Among 16 crystals that contain oxygen, I searched for the one whose longitudinal speed of sound is 7.07 km/s, with a tolerance of 0.20 km/s. I calculated the longitudinal speed of sound for each candidate in turn using rigid-ion Morse in LAMMPS 22 Jul 2025. The table below lists the volume per atom of each candidate, taken from earlier calculations.

| candidate | volume per atom (Å³) |
|---|---|
| Mg4ZnO5 (I4/mmm) | 9.43 |
| SrZnO2 (P4/mmm) | 13.93 |
| Zr4Ti3SnO16 (Pmm2) | 11.92 |
| NiO (rock salt) | 9.19 |
| Zn2SiSnO6 (R-3) | 10.31 |
| TiSiGe2O8 (Cmmm) | 9.39 |
| Sr3MgO4 (Pm-3m) | 15.63 |
| Sr4ZrO6 (R-3c) | 16.26 |
| ZrMn2GeO6 (R3) | 11.17 |
| MnZn3O4 (Pm-3m) | 9.52 |
| Ba4SrO5 (I4/m) | 20.04 |
| MnSiO3 (R-3) | 9.85 |
| ZrSi2O6 (C2/c) | 12.62 |
| ZnO (P4_2/mnm) | 12.15 |
| Ba3Zr2O7 (I4/mmm) | 16.11 |
| Sr2ZrSnO6 (Amm2) | 13.95 |

Since earlier results for crystals that contain oxygen show that a larger volume per atom mostly means a lower longitudinal speed of sound, I used the volume per atom to decide where to look next.

The search started with ZnO, whose longitudinal speed of sound turned out to be 5.63 km/s. The value was too low. I therefore picked NiO, with a smaller volume per atom of 9.19 Å³, and got 7.18 km/s. This crystal is the one I was looking for, so the search ended there.